For ZnSiN2 (P3m1), we look for the biaxial strain in the (0001) plane that brings the band gap to 0.710 eV, within 0.020 eV. Each run uses PBE in GPAW 26.7.0. The settings we can actually compute are -1.2, 0, +1.2 and +2.4 %, and that is the full list.

We start at 0 % and get 0.615 eV. We need a higher value but can't tell the direction from one run, so we check −1.2 %. It gives 0.700 eV. That is within the tolerance, so we stop here after two runs.